For MgAg2GeTe4 (I-42m), at which thickness of a film with (100) faces does the electron affinity come to 4.80 eV within 0.06 eV? This is settled by PBEsol calculations in the unnamed code. Only 6.3, 9.5, 12.7 and 15.8 Å are on offer as run settings.

A first calculation at 12.7 Å comes out at 5.04 eV.

The value is above the target. With only one point the direction is unknown, so we try 9.5 Å, which gives 4.80 eV.

That is within the tolerance of the target, so the search stops here after two runs.